**Setting the surface energy of Al3Ni (C2/m) by thickness of a film with (010) faces**

This memo records a search for the thickness of a film with (010) faces at which Al3Ni (C2/m) has a surface energy of 1.110 J/m², within 0.003 J/m², using PET-OMat-S in UPET. Runs are available only at the following settings: 4.2, 5.6, 6.9 and 8.3 Å.

Starting at 5.6 Å, the calculation gives 1.140 J/m².

Since the result exceeds the target and a single point gives no direction, a probe at 8.3 Å follows. It returns 1.109 J/m². This meets the target. Final setting: 8.3 Å. Final value: 1.109 J/m². Runs used: two runs.